# Locating a prescribed in-plane Young's modulus among single layers

Which of 13 single layers has an in-plane Young's modulus of 56.2 N/m, to within 3.0 N/m? To answer this, candidates are calculated one after another with PET-MAD-S 1.6, using UPET 0.3.1. For each candidate, the mean nearest-neighbour distance has been determined in earlier calculations. These values are as follows.

```
candidate,mean nearest-neighbour distance (Å)
CuBr,2.480
Mg3Br4Cl2,2.586
PtSeS,2.434
CdI2,3.006
WTeSe,2.600
ZrSeS,2.614
AgSbBr4,2.820
NbS2I2,2.491
NbSeS,2.520
WMoS4,2.408
In2Te3,2.931
HfTe2,2.888
Zr4BrN4Cl3,2.314
```

The choice among the candidates draws on earlier results for single layers, in which those with a larger mean nearest-neighbour distance mostly have a lower in-plane Young's modulus. The search started from AgSbBr4, for which the calculated in-plane Young's modulus is 14.4 N/m. As the value is too low, the search moved to a smaller mean nearest-neighbour distance, taking NbSeS (2.520 Å). The outcome was 56.8 N/m. This crystal meets the requirement, and the search is accordingly closed.